Calculations with PBE, run in GPAW with local orbitals, are used to locate the thickness of a hydrogen-capped film with (11-20) faces at which the electron affinity of Si3Ge (R3m) comes to 3.312 eV, with a tolerance of 0.040 eV. Relaxation of the crystal structures had been carried out with r2SCAN before the present calculations. Calculations are available at 3.9, 7.8, 11.6 and 15.5 Å and at no other settings.

At 11.6 Å, the starting point, the result is 3.449 eV. Because one result cannot indicate the direction, and this one lies above the target, a second point at 15.5 Å is calculated. It comes out at 3.518 eV. Going in the opposite direction, to 3.9 Å, gives 2.736 eV, since the previous step had led the wrong way. The target lies between the results at 3.9 Å and 11.6 Å, so the next run is at 7.8 Å, between the two. It gives 3.291 eV. That is close enough to the target of 3.312 eV, so no further run is needed.